The question considered here is at which biaxial strain in the (001) plane the volume per atom of Si13Ge3 (Cm) reaches 21.19 Å³, to within 0.05 Å³. It is answered by calculations with PBE in GPAW. The available settings are restricted to -1.6, -0.8, 0, +0.8 and +1.6 %, and no intermediate values can be computed.

The search begins at 0 %, where the value obtained is 21.08 Å³.

The next run uses +0.8 % and gives 21.32 Å³. This setting was chosen because the value so far was too low, and stretching a crystal usually gives it more volume.

Although the target of 21.19 Å³ is enclosed by the results for 0 % and +0.8 %, two neighbouring settings, both miss the tolerance. The best available setting is therefore 0 %, with 21.08 Å³. By linear interpolation, the target would be reached at about +0.37 %.